Looking through crystals of space group Pm-3m for a given shear modulus

I used SevenNet-l3i5 in SevenNet 0.13.0 to find which of 12 crystals of space group Pm-3m reaches a shear modulus of 29.81 GPa. The tolerance was 3.00 GPa, and each run covered one candidate.

Earlier calculations give the formation energy of each candidate. Here they are:

| candidate | formation energy (eV/atom) |
|---|---|
| W3SnC | 0.33 |
| Pt4SeS3 | 0.12 |
| Sr3MgO | -1.10 |
| Ho3ScN4 | -1.77 |
| Hf3CrN4 | -1.44 |
| VCo3N | -0.13 |
| V4CN3 | -0.87 |
| Ca3ZnO4 | -2.49 |
| Ta4CN3 | -0.84 |
| VFe3N | -0.18 |
| CoRu2Sn | 0.14 |
| Nb4CN3 | -0.82 |

Earlier results tell us something about crystals of space group Pm-3m. When the formation energy is higher, the shear modulus is mostly lower. I relied on that.

I started with Ho3ScN4, which gives 117.22 GPa.

The result is above the target. I moved to a crystal with a higher formation energy, CoRu2Sn with 0.14 eV/atom. It comes out at 29.68 GPa.

This is the one. The search among the crystals stops here.